At which thickness of a film with (11-20) faces does the density of states near the Fermi level of Ta2CN (P3m1) come to 0.42 states/eV per atom, within 0.01 states/eV per atom? This is answered with PBEsol in Quantum ESPRESSO 7.5. The calculations cover only the settings 4.8, 6.5, 8.1 and 9.7 Å.

The first setting is 8.1 Å. It gives 0.45 states/eV per atom. This is above the target. A second run, at 9.7 Å, is needed to find the direction. It gives 0.48 states/eV per atom. This step went in the wrong direction. A run on the other side, at 4.8 Å, gives 0.39 states/eV per atom. The target lies between the results at 4.8 Å and 8.1 Å. So the next run is at 6.5 Å, between the two. It gives 0.42 states/eV per atom. This meets the target of 0.42 states/eV per atom within the tolerance. The search is complete.